The density of Y2ZnPt (P4/mmm) versus the biaxial strain in the (001) plane, and where it meets the target

Using PBEsol in the unnamed code, I searched for the biaxial strain in the (001) plane at which Y2ZnPt (P4/mmm) has a density of 8.58 g/cm³, within 0.01 g/cm³. The available runs are at -0.5, 0, +0.5 and +1 %, and computing at any other setting was not possible.

I began at +0.5 % and got 8.54 g/cm³. Here the physics helps: stretching a crystal usually lowers its density. With the current value too low, the search moves to -0.5 %, giving 8.62 g/cm³. The last two results, joined by a straight line, hit the target at roughly 0.00 %. So next is 0 %, giving 8.58 g/cm³. Close enough: the result is within tolerance, and three runs were needed in total.

If you want to check the numbers, every run is in the table below, in the order of the steps above.

| strain (%) | density (g/cm³) |
|---|---|
| 0.5 | 8.54 |
| -0.5 | 8.62 |
| 0 | 8.58 |